## Tuning the maximum gap near the Fermi level of Ta2O5 (Pmmn) by share of Ta replaced by Sb

This entry seeks the share of Ta replaced by Sb at which Ta2O5 (Pmmn) has a maximum gap near the Fermi level of 2.936 eV. A deviation of 0.040 eV is accepted. The runs use HSEsol in VASP. Before these calculations, all structures were relaxed with HSE06. Only the settings 0, 6.25, 12.5 and 25 % are available for runs.

At 0 % the result is 3.730 eV. The opening run used the extreme setting at one end. Its value lay above the target. The remaining candidates all lie on one side of it. Of these, 6.25 % comes next. It yields 3.697 eV. The last step fell short. Going on to 25 % gives 2.961 eV. This is close enough to the target. No further runs are needed.